Finding the pressure that gives SnS2 (Fd-3m) the wanted volume per atom

Let's find, for SnS2 (Fd-3m), the pressure at which the volume per atom is 22.10 Å³, allowing 0.07 Å³ either way. The calculations are done with PBEsol in VASP 6.6.1. The runs available to us cover 0, 1, 2 and 3 GPa, and nothing in between.

We start at 0 GPa and get 23.13 Å³. Here is the reasoning. The value is too high, and pressure lowers the volume per atom. Following that, we pick 2 GPa and get 22.13 Å³. So we are within the tolerance of the target and can stop here.